**Finding the pressure that gives Zr4HfO10 (R-3m) a chosen volume per atom**

At which pressure does the volume per atom of Zr4HfO10 (R-3m) reach 10.72 Å³, within 0.02 Å³? We answer this with calculations using PBE in VASP 6.6.1. For this question, the set of allowed settings is fixed: 0, 3, 6 and 9 GPa.

At 0 GPa, the first run gives 11.11 Å³. At this point the result is too high. It is known that pressure lowers the volume per atom. Applying this, the next setting is 6 GPa, and the run gives 10.85 Å³.

The linear estimate from the last two runs is about 9.0 GPa. At 9 GPa, the nearest available setting, the result is 10.73 Å³. This result is within the tolerance, and the search ends after three runs.